The question is at which share of Cd replaced by Ba the lattice parameter a of CdO (rock salt) reaches 5.1873 Å, within 0.0400 Å. I answer it with PBEsol calculations in Quantum ESPRESSO 7.5. The available runs cover 0, 25, 50, 75 and 100 %, with nothing in between.

Starting at 0 %, I get a value of 4.7025 Å. A value below the target came from the very first run, which used an extreme setting. Only the settings on the opposite side are left, and 25 % is tried next, giving 4.9539 Å. From the last two runs, a linear estimate gives about 48 %. The nearest available setting is 50 %, and there I get 5.1730 Å. This meets the target 5.1873 Å within the tolerance, so no further runs are needed.